Here it is shown how the share of Se replaced by S can be found at which the volume per atom of Se (P3_221) equals 23.84 Å³ to within 0.01 Å³. Each run is a calculation with PBE+D3(BJ) in VASP 6.6.1. It should be kept in mind that runs are possible at 0, 33.3, 83.3 and 100 % and at no other settings.

To begin with, a calculation is made at 0 %. It gives 24.43 Å³.

The first run was made at an end of the range, and the value obtained was too high. Only the settings on one side therefore remain, so 33.3 % is tried next. It gives 23.88 Å³.

The last step went in the right direction but not far enough. The next run is therefore made further on, at 100 %, and gives 23.84 Å³.

The result is close enough to the target, 23.84 Å³, and no further runs are needed. In total, three runs were made.

All runs described above are listed in the table below, in the order in which they were made.

```
share replaced (%)  volume per atom (Å³)
0                                  24.43
33.3                               23.88
100                                23.84
```